**Adjusting the strain along a shortest lattice vector under uniaxial stress to bring AlSe (single layer) to a target minimum direct gap**

The task is to find the strain along a shortest lattice vector under uniaxial stress for which the minimum direct gap of AlSe (single layer) equals 2.717 eV, allowing 0.010 eV. Runs are done with PBEsol in GPAW. Possible settings for the runs: -0.75, 0, +0.75 and +1.5 % only.

Began at +1.5 % and got 2.423 eV. A value below the target at the end of the range leaves only one direction open. The run with 0 % comes next and gives 2.610 eV. The last two runs, joined by a straight line, meet the target at roughly -0.86 %. Using -0.75 %, the nearest available, gives 2.712 eV. Inside the tolerance, so search finished. Total: three runs.